Finding the uniaxial strain along z that gives MoTe2 (P6_3/mmc) a chosen band gap

The question is which uniaxial strain along z gives MoTe2 (P6_3/mmc) a band gap of 0.38 eV, with a tolerance of 0.01 eV. Runs with PBEsol in the unnamed plane-wave code settle it. We can run the calculation only at 0, +0.6, +1.2, +1.8, +2.4 and +3 %.

We start the search at 0 %, which gives 0.33 eV. The search begins at one end of the available settings. The result lies below the target, which points the search inward. The run with +0.6 % follows and gives 0.38 eV. This meets the target 0.38 eV within the tolerance and ends the search after two runs.